**A target band gap among crystals that contain magnesium**

Which of 11 crystals that contain magnesium has a band gap of 1.22 eV, to within 0.10 eV? The band gap is calculated with LDA in GPAW, one candidate at a time. Values of mean nearest-neighbour distance for the candidates come from earlier calculations and are given below.

| candidate | mean nearest-neighbour distance (Å) |
|---|---|
| MgS (P6_3mc) | 2.419 |
| MgSn (R-3m) | 2.988 |
| MgZnCd2Se4 (P3m1) | 2.507 |
| Mg3SiO (Pm-3m) | 2.242 |
| LiMgAgSn (F-43m) | 2.837 |
| Mg2TaAlO6 (P4/mmm) | 1.966 |
| MgZn2S3 (Cm) | 2.307 |
| MgH2O2 (P-3m1) | 1.197 |
| MgCdSi2P4 (I-4) | 2.307 |
| Mg3SeS2 (P3m1) | 2.439 |
| CaMgSe2 (P4/mmm) | 2.812 |

Earlier results suggest a rule for crystals that contain magnesium. Those with a larger mean nearest-neighbour distance mostly show a smaller band gap, and the next candidate is picked accordingly.

The first candidate is MgS, with a band gap of 3.35 eV.

Above the target, so the search moves to a larger mean nearest-neighbour distance. MgSn, with 2.988 Å, gives 0.00 eV.

Joining the last two points with a straight line gives a mean nearest-neighbour distance near 2.781 Å. CaMgSe2, with 2.812 Å, is nearest among the rest and gives 1.23 eV.

That result meets the target of 1.22 eV, and the search stops after three runs.